We sought which of 17 crystals that contain silver has a maximum zone-centre phonon frequency without LO shift of 577 cm⁻¹, within 20 cm⁻¹, calculating the maximum zone-centre phonon frequency without LO shift one candidate at a time with MACE-MPA-0 in MACE 0.3.16.

The previously known mean atomic masses of the candidates are collected in the following table.

```
candidate,mean atomic mass (u)
KAg3O2 (P-3m1),65.78
InAgGeSe4 (I-4),87.31
Zr4CoAg (I422),88.62
ZnAgP2HO7 (P-1),29.02
TiAg2HgO4 (P-3m1),66.02
LiAgPtSn (F-43m),107.15
Cu2AgPt (P4mm),107.51
AlCuAg2 (P3m1),76.57
NbAg2AuO4 (P-6m2),71.20
ZnAg2O4 (I4_1/amd),49.30
Ni3Ag2Sn2 (Cm),89.89
Co3Ag3Sn2 (Pmm2),92.23
Na7AgO4 (R-3m),27.73
SrAg2O2 (I4_1/amd),67.07
AgPt2BiO4 (I4/mmm),96.38
CoCu2Ag (C2/m),73.47
TaCo2Ag (P4/mmm),101.67
```

Earlier results for crystals that contain silver show that those with a higher mean atomic mass mostly have a lower maximum zone-centre phonon frequency without LO shift. This guides the choice among the candidates.

A first calculation for TaCo2Ag gives 237 cm⁻¹. The value lies below the target, and the next candidate, Zr4CoAg, has a lower mean atomic mass of 88.62 u. It yields 208 cm⁻¹. This result for Zr4CoAg goes against the rule of thumb, moving away from the target, and so the mean atomic mass cannot be all that matters. Since the result falls short of the target, we moved to a lower mean atomic mass and calculated CoCu2Ag (73.47 u), obtaining 219 cm⁻¹. As the result is too low, KAg3O2 was taken next because of its lower mean atomic mass, 65.78 u, and it gives 508 cm⁻¹. With the result below the target, we turned to ZnAgP2HO7, whose mean atomic mass of 29.02 u is lower, and found 2599 cm⁻¹. The value lies above the target, and the next candidate, ZnAg2O4, has a higher mean atomic mass of 49.30 u. It yields 591 cm⁻¹. This crystal is therefore the one that was looked for, and the search ends after six runs.